We want to find the biaxial strain in the (100) plane at which the volume per atom of GaIn3As3P (Pm) reaches 26.11 Å³, within 0.06 Å³. We answer this with calculations using PET-MAD-S 1.6+D3(BJ) in UPET. The runs are limited to -2.4, -1.2, 0, +1.2 and +2.4 %.

At +2.4 %, the first run gives 26.41 Å³.

The value so far is too high. We know that stretching a crystal usually gives it more volume. So the next run used +1.2 %. It gave 26.15 Å³.

This result is within the tolerance. The search took two runs in total.